A search over biaxial strain in the (0001) plane for a target minimum optical phonon frequency of TiCdAsP (R3m)

Using PET-MAD-S 1.6 in UPET, we look for the biaxial strain in the (0001) plane at which the minimum optical phonon frequency of TiCdAsP (R3m) comes to 50.7 cm⁻¹, with a tolerance of 0.5 cm⁻¹. The calculations are possible at -2, -1, 0, +1 and +2 % and at no other setting.

The first run, at +2 %, gives 55.2 cm⁻¹.

I start at one end of the range, and the result is too high. This leaves settings on one side only. With 0 %, the value becomes 53.1 cm⁻¹.

We fit a straight line to the last two runs and find the target at roughly -2.3 %. Running at -2 %, the nearest available setting, gives 44.5 cm⁻¹.

A straight line through the last two runs reaches the target at about -0.6 %. The nearest available setting is -1 %, which gives 50.7 cm⁻¹.

With 50.7 cm⁻¹ at -1 %, the search reaches its target. It needs four runs.

To keep track of the steps, the table below sets out every run in the order in which it happens.

```
strain (%)  min. optical phonon at Γ (cm⁻¹)
2                                      55.2
0                                      53.1
-2                                     44.5
-1                                     50.7
```